## Search over biaxial strain in the (111) plane for a chosen in-plane stress of HgSe (zinc blende)

Target for HgSe (zinc blende): an in-plane stress of 1.2 GPa, within 0.2 GPa. I vary the biaxial strain in the (111) plane and calculate each setting with PBE in GPAW 26.7.0. I can only run the calculations at -2.4, -1.2, +1.2 and +2.4 %.

Run 1, at +2.4 %, gives 1.7 GPa. The last result is too high, and more stretching needs more tensile stress. I therefore chose -1.2 % as the next setting. Result: -0.9 GPa. From a straight line through the last two runs the target should lie at about +1.7 %. At +1.2 %, the closest I can use, I get 0.9 GPa. Neither +1.2 % nor +2.4 % gets within the tolerance of the target, although 1.2 GPa lies between their results and no setting lies between them. I record +1.2 % as closest, at 0.9 GPa. By linear interpolation, 1.2 GPa would be reached at about +1.6 %.